My question here is simple: what biaxial strain in the (001) plane brings the maximum atomic spin moment of Al4Co2NiIr (Pmmm) to 0.10 μB, give or take 0.01 μB? To find out, I ran PBEsol calculations in VASP. Only the following settings could be computed: -2.25, -1.5, -0.75 and 0 %.

I started at 0 % and got 0.31 μB.

At the edge of the available range, the first setting gives a value above the target. The search is thus restricted to one side. Setting -1.5 % is tried next and yields 0.10 μB.

Since this is within the tolerance, there was no need for another run.